Which biaxial strain in its plane brings the band gap of MoSe2 (single layer) to 1.18 eV within 0.02 eV? Runs with GFN1-xTB in tblite answer this. The available settings are 0, +0.75, +1.5 and +2.25 %. No other settings can be run.

Starting at +1.5 % yields 1.09 eV.

Below target. With only one run the direction is unclear, so we test 0 %, which gives 1.30 eV.

A straight line through the last two points gives about +0.86 %. The nearest available setting is +0.75 %. It yields 1.19 eV.

The value is close enough. The search ends after three runs.